**Tuning ZrTi2NbSi6Ge2 (C222) to a wanted in-plane stress by varying the biaxial strain in the (010) plane**

At what biaxial strain in the (010) plane does ZrTi2NbSi6Ge2 (C222) reach an in-plane stress of 4.2 GPa, to within 0.4 GPa? Calculations with PET-OMat-S in UPET can settle this. For this one, runs can be done at -1.6, -0.8, +0.8 and +1.6 % and nowhere in between.

Starting at -0.8 %, the run gives -2.2 GPa. The value so far is too low. Since more stretching needs more tensile stress, the next setting to try is +0.8 %, and that gives 2.1 GPa.

From the last two results, a straight line hits the target at roughly +1.58 %. The nearest setting, +1.6 %, gives 4.1 GPa. That is within the tolerance, so the search stops here.